For SiO2 (P3_221), the volume per atom depends on the biaxial strain in the (0001) plane. Runs with Vashishta in LAMMPS 22 Jul 2025 find the biaxial strain in the (0001) plane that gives 12.9 Å³, within 0.1 Å³. Runs are possible only at -1.6, -0.8, 0, +0.8 and +1.6 %.

First run at 0 %. Result: 12.6 Å³. Result so far: too low. From physics, stretching a crystal usually gives it more volume. The search therefore continues with +0.8 %, which gives 12.7 Å³. A straight line through the last two runs reaches the target at about +2.40 %. The nearest available setting is +1.6 %. It gives 12.9 Å³. This matches 12.9 Å³ within the tolerance. The search stops after three runs.

Each run described above appears in the table, in the order in which it was made.

```
strain (%)  volume per atom (Å³)
0                           12.6
0.8                         12.7
1.6                         12.9
```